### Selection of a crystal with a target density from crystals of space group I-4m2

The question is which of 11 crystals of space group I-4m2 has a density of 4.542 g/cm³, within 0.200 g/cm³. Candidates were calculated one after another with PET-OMAD-S using UPET 0.3.1. Each candidate's mean atomic mass, known beforehand, is shown below.

| candidate | mean atomic mass (u) |
|---|---|
| Ga5AsP4 | 55 |
| HfPdRuSi2 | 88 |
| Si12Sn3C | 44 |
| Ti3Pt3SiGe2 | 100 |
| In3As2N | 85 |
| PbBi2Te4 | 162 |
| InSb | 118 |
| Ge3Sn5C2 | 84 |
| Ga2BSbAs2 | 70 |
| In3AsN2 | 75 |
| Zn4CdTe5 | 101 |

Among crystals of space group I-4m2, a higher mean atomic mass has been found in earlier results to go mostly with a higher density, and the choice of candidates was guided accordingly.

The search was begun with InSb, for which 7.355 g/cm³ was obtained. This result is too high, so a candidate with a lower mean atomic mass was taken next: Ga2BSbAs2, with a mean atomic mass of 70 u. It gave 5.560 g/cm³. As the value exceeded the target, Ga5AsP4, whose mean atomic mass is lower at 55 u, was calculated next and gave 4.413 g/cm³. This crystal is thus the one that was looked for, and no further candidates were calculated.